The target is a mean nearest-neighbour distance of 2.319 Å for NiGe (Pnma), with a tolerance of 0.001 Å. We vary the biaxial strain in the (001) plane and compute each setting with PBEsol in VASP 6.6.1. The setup permits runs at -2, -1, 0, +1 and +2 %. No intermediate or further settings enter the calculation.

The first run, at +1 %, gives 2.330 Å. So far the value is too high. We know that stretching a crystal usually moves its atoms apart. The next run therefore uses -1 % and returns 2.319 Å. That meets the tolerance, so no further run is needed.